At which share of S replaced by Se does the lattice parameter a of MgZn2CdS4 (P3m1) reach 4.06 Å? A deviation of 0.01 Å is allowed. The runs use PET-MAD-S 1.6 in UPET. The settings at which a calculation may be performed are restricted to 0, 33.3, 66.7, 91.7 and 100 %.

The first run is at 91.7 %. It gives 4.11 Å. This is too high. One run does not show which way to go. So the second run is at 33.3 %. It gives 4.00 Å. Draw a straight line through the last two results. It meets the target near 65.2 %. The closest setting is 66.7 %, which gives 4.07 Å. The value is close enough to the target. No further runs are needed.